We want to find the biaxial strain in the (0001) plane at which Ti2Ga (P6_3/mmc) attains a product of resistivity and mean free path of 11.54 ×10⁻¹⁶ Ω m², to within 0.20 ×10⁻¹⁶ Ω m². This is done with a series of calculations using PBEsol in the unnamed plane-wave code. A run is possible at each of -4.5, -3, -1.5 and 0 %, and these are the only settings we can use.

A first calculation at -4.5 % returns 11.94 ×10⁻¹⁶ Ω m². An extreme setting was used for the first run, and the value it produced is too high. This leaves settings on one side only, and the natural next step is -3 %. That run gives 11.09 ×10⁻¹⁶ Ω m². Although the target of 11.54 ×10⁻¹⁶ Ω m² lies between the results for -4.5 % and -3 %, which are neighbours among the available settings, neither result is within the tolerance, so no setting meets the requirement. The nearest is -4.5 %, giving 11.94 ×10⁻¹⁶ Ω m². Interpolating linearly between the two suggests that the target would be reached at roughly -3.8 %.